Screening crystals with the fluorite structure by density of states near the Fermi level

We search among 10 crystals with the fluorite structure for one with a density of states near the Fermi level of 0.22 states/eV per atom within 0.02 states/eV per atom, computing one candidate at a time with r2SCAN in Quantum ESPRESSO. We first relax all structures with PBE and then run the calculations on them. The mean atomic mass is already known for every candidate. The table lists it:

```
candidate  mean atomic mass (u)
HfH2                       60.2
FeSi2                      37.3
ZrH2                       31.1
TiSi2                      34.7
VH2                        17.7
ScH2                       15.7
RuSi2                      52.4
TiH2                       16.6
NbH2                       31.6
WSi2                       80.0
```

The choice follows a trend seen in earlier results for crystals with the fluorite structure. Those with a higher mean atomic mass mostly also have a higher density of states near the Fermi level.

For RuSi2, the first candidate, we obtain a density of states near the Fermi level of 0.73 states/eV per atom. To lower the result, we pick ScH2, whose mean atomic mass is lower at 15.7 u. The calculation gives 0.22 states/eV per atom. That is within the tolerance, so the search has found its crystal.